For IrSn2 (fluorite), the pressure is sought at which a density of 11.290 g/cm³ is obtained, with a tolerance of 0.010 g/cm³. All runs were carried out with PBEsol in GPAW. Runs can be carried out at 0, 1, 2 and 3 GPa and at no other settings.

Starting at 0 GPa, the calculation yields 11.213 g/cm³. It is known that pressure raises the density. With the value so far too low, 2 GPa was therefore calculated next, giving 11.379 g/cm³. The straight line through the two latest values crosses the target at roughly 0.9 GPa. Accordingly, 1 GPa is chosen as the nearest available setting, and 11.297 g/cm³ is obtained. This result meets the target within the tolerance. The search was accordingly concluded, three runs having been made in all.